Calculations with PBEsol, performed in CP2K, are used to determine the biaxial strain in the (001) plane at which BaTaO3 (cubic perovskite) attains a density of 9.06 g/cm³, to within 0.02 g/cm³. The set of settings at which calculations were possible is limited to -3, -2, -1 and 0 %.

The starting point is -2 %, for which the calculation returns 9.32 g/cm³. Given that the present result is too high, and given that stretching a crystal usually lowers its density, the appropriate next setting is 0 %. It gives 9.05 g/cm³.

This value meets the target of 9.06 g/cm³ within the tolerance, so no further runs are required. An interpolation between the runs places the exact value of 9.06 g/cm³ at approximately -0.07 %.